The task is to find, among 9 crystals of two elements, one with a density of 3.71 g/cm³ within 0.20 g/cm³. Candidates are calculated one after another using LDA-PW92 in ABACUS.

Each candidate is listed below together with its mean atomic mass, which is known in advance.

| candidate | structure | mean atomic mass (u) |
|---|---|---|
| CdS | zinc blende | 72.23 |
| ZrS2 | CdI2 type | 51.78 |
| BN | zinc blende | 12.41 |
| FeO | rock salt | 35.92 |
| HgS | zinc blende | 116.33 |
| GaN | wurtzite | 41.87 |
| KCl | rock salt | 37.27 |
| PbTe | rock salt | 167.40 |
| SiC | zinc blende | 20.05 |

In earlier results for crystals of two elements, crystals with a higher mean atomic mass have usually had a higher density. The search makes use of this trend.

1. Our first candidate, GaN, gives 6.30 g/cm³.
2. The result is above the target, so we move to a crystal with a lower mean atomic mass. We choose BN (12.41 u), which gives 3.59 g/cm³.

This is the crystal we were looking for, so the search stops here.